# Thickness of a film with (001) faces needed for a chosen density of states near the Fermi level in HfSi2 (Cmcm)

At which thickness of a film with (001) faces does the density of states near the Fermi level of HfSi2 (Cmcm) reach 0.358 states/eV per atom, within 0.007 states/eV per atom? We answer this with PW91 calculations in SIESTA. The structures were relaxed beforehand with PBE. We can only run the calculations at 3.7, 5.5, 7.3 and 9.1 Å.

We start at 7.3 Å. The result is 0.372 states/eV per atom.

The value is too high, but the direction is not yet known. A second run at 5.5 Å gives 0.469 states/eV per atom.

Going this way does not help. At 9.1 Å, on the other side, the result is 0.354 states/eV per atom.

This is within the tolerance, so the search ends.